**Selecting from crystals that contain scandium by elastic constant C44**

Which of 11 crystals that contain scandium has an elastic constant C44 of 65 GPa within 4 GPa? The elastic constant C44 is calculated with PET-MAD-S 1.6 in UPET, one candidate at a time. From earlier calculations, the candidates have the following formation energies.

| candidate | structure | formation energy (eV/atom) |
|---|---|---|
| ScAlIn2N4 | P3m1 | −0.874 |
| Sc3Al3Ga2N8 | P3m1 | −1.435 |
| ScVSbP | P6_3mc | −0.872 |
| La3ScC | Pm-3m | 0.017 |
| ScZrH4 | R-3m | −0.688 |
| YSc2N3 | P4/mmm | −2.076 |
| ScV2IN2 | P-6m2 | −0.858 |
| ScV2N2Cl | P-6m2 | −1.284 |
| Sc2AlGaSb4 | P4/mmm | −0.463 |
| ScAlIn4As5N | P3m1 | −0.427 |
| CaScGaN2 | R3m | −1.171 |

Since earlier results for crystals that contain scandium show that a higher formation energy mostly goes with a lower elastic constant C44, the choice follows this trend.

The search begins with ScV2IN2, with an elastic constant C44 of 48 GPa.

Too low. The next candidate has a lower formation energy: CaScGaN2, at −1.171 eV/atom, gives 66 GPa.

The search therefore ends here, with this crystal as the one sought.